For Zr2GaNi8Ag (R3m), the biaxial strain in the (0001) plane is varied until the volume per atom reaches 13.205 Å³ within 0.020 Å³, with each run calculated by SevenNet-l3i5 in SevenNet 0.13.0. At settings other than -3, -2, -1 and 0 %, no runs could be done.

Starting at −3 % gives a value of 12.845 Å³. Up to this point the value was too low. It is known that stretching a crystal usually gives it more volume, so the search moved to −1 % and obtained 13.086 Å³.

A straight line through the last two runs reaches the target at about 0.0 %. The nearest available setting is 0 %, which gives 13.213 Å³. This is within the tolerance, so the search ended after three runs.